The mean nearest-neighbour distance of MgGe2SnN4 (Cm) should come to 1.85 Å (tolerance 0.01 Å). The pressure is varied, and each setting is calculated with r2SCAN in VASP 6.6.1. Runs can be done only at 0, 5, 10 and 20 GPa.

First run at 0 GPa: 1.91 Å. Current value too high. As pressure usually brings the atoms closer together, 5 GPa is the setting to try now. It gives 1.89 Å.

The last step went the right way but not far enough. Further on, at 10 GPa, the value is 1.88 Å. The last two runs, joined by a straight line, put the target near 25.0 GPa. Next is 20 GPa, the nearest available, with 1.85 Å. Result accepted: 20 GPa gives 1.85 Å, close enough to 1.85 Å, after four runs.